To find the biaxial strain in the (001) plane at which the mean nearest-neighbour distance of Nb2SbAsO10 (Pm) is 1.909 Å, within 0.001 Å, I ran a series of calculations with PET-OMAD-S in UPET. I should add that I can only run the calculations at 0, +1.2, +2.4 and +3.6 % and at nothing in between.

The first setting was 0 %, with a result of 1.886 Å. Since the value was too low and stretching a crystal usually moves its atoms apart, the sensible next step was +2.4 %. It gave 1.902 Å. The last two runs, joined by a straight line, point to about +3.5 %. I ran the nearest setting available, +3.6 %, which came out at 1.908 Å. Since this lies within the tolerance, the search was complete after three runs.

Below is the full list of those runs, kept in the order in which they were made.

```
strain (%)  mean nearest-neighbour distance (Å)
0                                         1.886
2.4                                       1.902
3.6                                       1.908
```